Among 11 crystals of the NiAs type, a crystal with a density of 14.57 g/cm³ (tolerance 0.30 g/cm³) is sought. Each candidate is calculated separately with rSCAN in GPAW.

The mean atomic mass of each candidate is already known and is listed below.

```
candidate,mean atomic mass (u)
TiS,39.96
GaP,50.35
HfS,105.28
AlAs,50.95
GaN,41.87
ZrN,52.62
CdSe,95.69
NbS,62.48
PtBi,202.03
SiGe,50.36
PdBi,157.70
```

In earlier results for crystals of the NiAs type, crystals with a higher mean atomic mass mostly also had a higher density, and this is used to direct the search. The first candidate is PdBi. Its density is 11.54 g/cm³. To raise the result, PtBi is chosen, whose mean atomic mass is higher (202.03 u). Its value is 14.55 g/cm³. The value lies within the tolerance around the target of 14.57 g/cm³, so this crystal is the one sought.